For CaCu5 (P6/mmm), the share of Cu replaced by Zn is sought that gives a density of 5.7 g/cm³, with a tolerance of 0.1 g/cm³. All runs use MACE-MPA-0 in MACE. Calculations can be carried out at the following settings only: 0, 20, 60, 80 and 100 %.

An initial run at 60 % returns 6.0 g/cm³. Above target, direction unknown. Second run at 20 %: 6.3 g/cm³.

A straight line through the last two runs reaches the target at about 100 %. The nearest available setting is 100 %, which gives 5.7 g/cm³. This is within the tolerance, and the search ends.